A crystal with the wanted volume per atom among crystals that contain germanium

The question was which of 11 crystals that contain germanium has a volume per atom of 8.821 Å³, within 0.600 Å³. I calculated the volume per atom one candidate at a time with r2SCAN in VASP 6.6.1.

Here are the known values of the mean atomic mass for all the candidates.

```json
[
  {"candidate": "Si2Ge5C5 (Pm)", "mean atomic mass (u)": 39.9},
  {"candidate": "Ba3Ge2Pb7 (C2/m)", "mean atomic mass (u)": 167.3},
  {"candidate": "PtGe3TeSe3 (P4/mmm)", "mean atomic mass (u)": 97.2},
  {"candidate": "Ti3Ge (Pm-3n)", "mean atomic mass (u)": 54.1},
  {"candidate": "Si5GeN8 (R-3m)", "mean atomic mass (u)": 23.2},
  {"candidate": "Cd2GeSnAs4 (Aem2)", "mean atomic mass (u)": 89.5},
  {"candidate": "TiMoSi2Ge2 (F222)", "mean atomic mass (u)": 57.5},
  {"candidate": "Zn2Ge2Pb (I4/mmm)", "mean atomic mass (u)": 96.6},
  {"candidate": "SiGe2Sn3 (Imm2)", "mean atomic mass (u)": 88.2},
  {"candidate": "Al2Co4SiGe3 (Cm)", "mean atomic mass (u)": 53.6},
  {"candidate": "Si4GeSn3 (R3)", "mean atomic mass (u)": 67.6}
]
```

Among crystals that contain germanium, a higher mean atomic mass has mostly gone with a larger volume per atom in earlier results. That steered which candidate I picked next. Starting with Si4GeSn3, I got a volume per atom of 23.289 Å³. Since the result was too high, I moved to a crystal with a lower mean atomic mass, Si5GeN8 (23.2 u), and got 8.528 Å³. That matches the target of 8.821 Å³, so the search among the crystals ended here after two runs.